Among 10 crystals of the CsCl type, one with a Young's modulus of 202.4 GPa (tolerance 6.0 GPa) is sought. Candidates are calculated one after the other with LDA in VASP 6.6.1. The table below gives the volume per atom of the candidates, as obtained in earlier calculations.

\begin{tabular}{lr}
\hline
candidate & volume per atom (Å³) \\
\hline
AuPt & 15.766 \\
VFe & 11.081 \\
MgHg & 19.558 \\
MnMo & 12.647 \\
LiMg & 18.941 \\
CaHg & 24.557 \\
SrHg & 28.767 \\
BePd & 10.714 \\
AlPd & 13.793 \\
FeCo & 10.546 \\
\hline
\end{tabular}

The choice of candidates is guided by earlier results for crystals of the CsCl type, in which a larger volume per atom mostly came with a lower Young's modulus. The search begins with LiMg. Its calculated Young's modulus is 46.5 GPa. The result lies below the target. We therefore move to a smaller volume per atom and calculate FeCo (10.546 Å³), which yields 257.9 GPa. Following a straight line through the last two results, the target should lie near a volume per atom of 12.750 Å³. The closest remaining candidate, MnMo at 12.647 Å³, gives 188.3 GPa. A straight line through the last two results places the target at a volume per atom of about 12.221 Å³. The closest remaining candidate is VFe (11.081 Å³), which gives 140.7 GPa. For VFe the value moved the wrong way, which shows that the volume per atom is not the only factor. The search continues from here. Since the value is too low, the next candidate is BePd, with a smaller volume per atom of 10.714 Å³. Its result is 200.8 GPa. The search is complete after five runs, with this crystal as the result.